One candidate at a time, the band gap of 10 crystals that contain arsenic is calculated with r2SCAN in GPAW 26.7.0 until one comes to 0.562 eV, within 0.070 eV. The table below lists the mean atomic mass already known for each candidate.

\begin{tabular}{lrr}
\hline
candidate & structure & mean atomic mass (u) \\
\hline
GaIn3Sb3As & Pmm2 & 107 \\
AlGa5SbAs5 & P2 & 73 \\
YMg2AsC & P4mm & 45 \\
In5As4P & Cm & 90 \\
LiMgAs & half-Heusler & 35 \\
In2AsP & R-3m & 84 \\
GaInB2As4 & P4/mmm & 63 \\
K6NbAsSe8 & R3 & 65 \\
Al5AsP4 & Cm & 33 \\
LuMgCuAs2 & P3m1 & 83 \\
\hline
\end{tabular}

For crystals that contain arsenic, previous results link a higher mean atomic mass to a smaller band gap in most cases, which informs the next choice.

1. Starting with AlGa5SbAs5 gives a band gap of 0.889 eV.
2. Since the value is above the target, a candidate with a higher mean atomic mass follows: LuMgCuAs2, at 83 u. Result: 0.527 eV.

The target value 0.562 eV is met by this crystal, and the search stops.